## Pressure as a handle on the minimum direct gap of ZnGeO2 (Cmc2_1)

We look for the pressure that gives ZnGeO2 (Cmc2_1) a minimum direct gap of 3.12 eV, within 0.01 eV, using HSE06@PBE calculations in GPAW. Structures were not relaxed with the method used here but earlier, with rev-vdW-DF2. The settings that can be run are 0, 1.5, 3 and 4.5 GPa, and nothing in between.

A first calculation at 0 GPa yields 3.03 eV. Since the starting setting was an extreme one and its result came out too low, the search can only move in one direction. Trying 3 GPa gives 3.12 eV. Since this is within the tolerance, no further runs are needed. In total the search took two runs.